Biaxial strain in its plane as a control on the mean nearest-neighbour distance of HfSeS (single layer)

My aim in this section is to find the biaxial strain in its plane at which HfSeS (single layer) attains a mean nearest-neighbour distance of 2.570 Å, to within 0.001 Å. The calculations were done with r2SCAN, using VASP 6.6.1. The available data are limited to the settings -1, 0, +1 and +2 %.

The run at +1 %, with which I began, gives 2.586 Å. The search has so far produced a value that is too high. As stretching a crystal usually moves its atoms apart, the setting to try next is 0 %. Its result is 2.578 Å.

A linear estimate from the last two results places the target near -1.0 %. I therefore ran at -1 %, the closest setting available, which gives 2.570 Å. That is close enough to 2.570 Å, and the search is complete.